**Locating a target density among crystals that contain oxygen**

The search covers 10 crystals that contain oxygen, with a density of 2.8 g/cm³, within 0.1 g/cm³, as the aim. One candidate at a time is calculated with SevenNet-0 in SevenNet 0.13.0. The candidates and their known mean atomic mass are these:

```
candidate       structure  mean atomic mass (u)
HfIn2GeO7              Cm                 53.89
Ba2ZrRuO6           Fm-3m                 56.29
Sr2ZrHfO6            Pmm2                 54.09
Li2Ga2S3O              Pc                 33.19
Hf3GeO8                C2                 61.34
Sr2ZrHfO6             R3m                 54.09
Na2CaSiO4           I-42m                 22.27
MgZn3Cd2O6             Cm                 45.10
Sc4Se3O3             P2/m                 46.47
Lu3ScAl2Ga2O12         R3                 47.76
```

Among crystals that contain oxygen, a higher mean atomic mass has mostly come with a higher density in earlier results, which guides the selection. Starting with Sc4Se3O3, the result is 4.0 g/cm³. Too high. Moving to a lower mean atomic mass, the next candidate is Li2Ga2S3O (33.19 u), which gives 3.1 g/cm³. Since the result lies above the target, the next candidate should have a lower mean atomic mass. The choice is Na2CaSiO4 (22.27 u), giving 2.8 g/cm³. The target of 2.8 g/cm³ is met by Na2CaSiO4, with 2.8 g/cm³.